## Finding the strain along [010] under uniaxial stress that gives TaMoAs2I2 (Cm) a chosen uniaxial stress

At what strain along [010] under uniaxial stress does the uniaxial stress of TaMoAs2I2 (Cm) reach 2.03 GPa, within 0.20 GPa? Calculations with PBE+D3(BJ) in VASP answer this. Only a limited set of settings is available. It consists of -2, -1, +1 and +2 %.

First try: +1 %. This gives 1.28 GPa.

Our value is too low. Because more stretching needs more tensile stress, the search moves toward +2 %. That run gives 2.45 GPa. The search ends without a match. Settings +1 % and +2 % are neighbours, and 2.03 GPa falls between their results. Both miss the tolerance. Of the two, +2 % comes closest at 2.45 GPa. Linear interpolation puts the target near +1.6 %.